**The thickness of a hydrogen-capped film with (10-10) faces that gives Ge (P6_3/mmc) a chosen minimum direct gap**

For Ge (P6_3/mmc), the aim is to locate the thickness of a hydrogen-capped film with (10-10) faces at which the minimum direct gap equals 1.1 eV within 0.1 eV. The runs below were done with LDA in GPAW. The geometries are taken from an earlier relaxation carried out with r2SCAN. For this question the available runs cover 3.5, 6.9, 10.4 and 13.9 Å only.

A first calculation at 10.4 Å returns 0.7 eV. The result is below what is sought. To learn which way the setting should change, a second calculation is done at 3.5 Å, which gives 1.6 eV. As the target sits between the results at 3.5 Å and 10.4 Å, the next calculation uses 6.9 Å from within that range, with the result 1.0 eV. With this the result falls inside the tolerance, so no further runs are needed.